Sought: the shear strain between [1-100] and [11-20] at which Al3GaO6 (R3) has a band gap of 4.466 eV, within 0.008 eV. Calculated with PBE in the unnamed code. The settings open to calculation are 0, +2.25, +4.5 and +6.75 %, and no others.

The first run, at 0 %, gives 4.554 eV. Because the first run, at the end of the range, already came out too high, the search moves to the remaining side and continues with +4.5 %: 4.465 eV. The result is within the tolerance, and the search stops.